The goal is a band gap of 0.632 eV for GaIn3P4 (P-43m), within 0.007 eV. We vary the strain along [110] under uniaxial stress and calculate with PBEsol in FLEUR MaX-R8.1. Calculations are available only at -3.6, -2.4, -1.2 and 0 %.

A first run at 0 % yields 0.768 eV. The search began at an end of the available settings. That result exceeds the target. The next candidate is −1.2 %, on the only side left. It yields 0.736 eV. The value moved the right way but not far enough. Going on to −3.6 % gives 0.636 eV. It matches the target of 0.632 eV within the tolerance. No further runs are needed.